Goal for SnTe (rock salt): find the share of Sn replaced by Pb that gives a density of 6.84 g/cm³, to within 0.08 g/cm³. Runs are done in the unnamed plane-wave code at the r2SCAN+rVV10 level. Calculations are limited to 0, 25, 50, 75 and 100 %.

Beginning with 75 %, the value comes out at 7.73 g/cm³. Since the value is too high and the trend is unknown, a test run follows at 50 %: 7.31 g/cm³. Drawing a straight line through the two latest results points to roughly 22 %. At 25 %, the nearest setting, the value is 6.89 g/cm³. That is within the tolerance of the target, so the search stops here.